# Target shear modulus in crystals of space group P2/m that contain platinum

The shear modulus of 15 crystals of space group P2/m that contain platinum is calculated one by one with MACE-MPA-0 (MACE) until one reaches 91 GPa within 4 GPa. Candidates with their formation energy, as calculated before:

\begin{tabular}{lr}
\hline
candidate & formation energy (eV/atom) \\
\hline
CoCu2Pt & -0.0128 \\
FeNi2Pt & -0.1386 \\
Cu2PdPtO4 & -0.5014 \\
Ni2Pt3Ru5 & 0.1166 \\
Co4CuPdPt2 & 0.0427 \\
MnFe4Pt5 & -0.2512 \\
NiPtRu2 & 0.1143 \\
PdPtS2 & -0.4295 \\
Fe2CoPt & -0.0530 \\
CoNi2Pt & -0.0285 \\
MnNiPdPt & -0.1517 \\
MnFe3NiPt3 & -0.2083 \\
Fe5Co2NiPt2 & -0.0746 \\
Fe2NiPt & -0.0719 \\
Cu5Pt & -0.0723 \\
\hline
\end{tabular}

Previous results for crystals of space group P2/m that contain platinum: higher formation energy, mostly higher shear modulus. Used to order the candidates.

First candidate: NiPtRu2. Shear modulus: 133 GPa. Above target, so lower formation energy next: FeNi2Pt, formation energy −0.1386 eV/atom, gives 94 GPa. This is the crystal sought. Search closed.